## Tuning the lattice parameter c of Sc2TiPbO6 (R32) by pressure

Using GPAW with r2SCAN, I looked for the pressure at which the lattice parameter c of Sc2TiPbO6 (R32) came to 14.2368 Å, allowing a deviation of 0.0300 Å. Only the settings 0, 3, 6 and 9 GPa were available for runs, so I could not check anything in between.

At 9 GPa, the first result was 13.6943 Å. With the result too low, I used the fact that pressure usually shortens the lattice parameters to pick the side of the next step. 6 GPa gave 13.8513 Å. A linear estimate from the previous two points gave about -1.4 GPa. I ran the nearest available setting, 0 GPa, which gave 14.2188 Å. That was within the tolerance of the target, so the search stopped there.